# Search over strain along [010] under uniaxial stress for a chosen density of Ta5NbN6 (Cm)

The question is which strain along [010] under uniaxial stress brings the density of Ta5NbN6 (Cm) to 12.976 g/cm³, within 0.010 g/cm³. Each run uses PET-OMat-S in UPET 0.3.1. Available settings for runs: -3, -2, -1 and 0 %, and none in between.

The first run, at 0 %, gives 12.908 g/cm³. So far the result is too low, and stretching a crystal usually lowers its density. The search therefore moves to −1 %: 12.980 g/cm³. This is within tolerance of the target, 12.976 g/cm³, and the search ends after two runs. Between runs, interpolation places exactly 12.976 g/cm³ near −0.94 %.